# Selecting a crystal with a set volume per atom from crystals that contain osmium

Task: find which of 9 crystals that contain osmium has a volume per atom of 9.94 Å³, within 0.30 Å³. The volume per atom is calculated for one candidate at a time with PBEsol in ABINIT 10.8.3.

The mean atomic mass is available for all candidates beforehand:

| candidate | mean atomic mass (u) |
|---|---|
| ZrOs (CsCl type) | 140.73 |
| OsSi (CsCl type) | 109.16 |
| TiOs (CsCl type) | 119.05 |
| HfOs (CsCl type) | 184.36 |
| ZrTi2Os3 (P-3m1) | 126.27 |
| OsB2 (P6_3/mmc) | 70.62 |
| LiOsO3 (R3c) | 49.03 |
| OsSe2 (Pa-3) | 116.06 |
| Zr2TiOs3 (P-3m1) | 133.50 |

In earlier results on crystals that contain osmium, mean atomic masses and volumes per atom mostly rise together, a higher mean atomic mass going with a larger volume per atom. The search relies on this.

Run 1: ZrOs, giving 17.12 Å³.

Too high. A candidate with a lower mean atomic mass is next, LiOsO3 (49.03 u), which gives 9.75 Å³.

With this crystal the target 9.94 Å³ is met, and the search ends after two runs.